Setting the volume per atom of BaCl2 (fluorite) by adjusting the strain along [001] under uniaxial stress

We want the strain along [001] under uniaxial stress at which BaCl2 (fluorite) has a volume per atom of 32.595 Å³, give or take 0.010 Å³, and find it with PBE+D3(BJ) in SIESTA. The runs are restricted to 0, +0.5, +1 and +1.5 %. No other settings can be used.

A first calculation at 0 % yields 32.528 Å³. As stretching a crystal usually gives it more volume, and the result so far is too low, +1 % is tried next. It yields 32.669 Å³. On a straight line through the two most recent points, the target would be met at about +0.48 %. The closest available setting, +0.5 %, gives 32.599 Å³. That meets the target: at +0.5 %, the value is 32.599 Å³, close enough to 32.595 Å³, after three runs in all.

For reference, all runs are set out here in chronological order.

```
strain (%)	volume per atom (Å³)
0	32.528
1	32.669
0.5	32.599
```